This section looks for a bulk modulus of 49.45 GPa, within 0.80 GPa, among 8 crystals that contain actinium. We compute the bulk modulus of each candidate separately, with PBEsol in the unnamed plane-wave code. For each candidate, the mean nearest-neighbour distance is known from earlier work. The table collects these results.

```
candidate    structure  mean nearest-neighbour distance (Å)
Ac2ZnGe        Heusler                               3.3193
Ac2ZnSn        Heusler                               3.4201
Ac4AsPH4Br2       C2/m                               2.6883
Ac2ZnHg        Heusler                               3.3866
Ac4Br3ClO4        I4mm                               2.7507
Ac4BrCl3O4        I4mm                               2.7213
Ac2ZnPb        Heusler                               3.4521
AcN           wurtzite                               2.5174
```

In earlier results for crystals that contain actinium, the mean nearest-neighbour distance and the bulk modulus mostly move in opposite directions. A larger mean nearest-neighbour distance thus points to a lower bulk modulus. This guides the choice.

1. The first candidate is Ac4BrCl3O4. Its bulk modulus comes out at 70.18 GPa.
2. This lies above the target. We therefore try Ac2ZnHg, whose mean nearest-neighbour distance is larger, at 3.3866 Å. Its result is 49.32 GPa.

Ac2ZnHg gives 49.32 GPa, which meets the target of 49.45 GPa.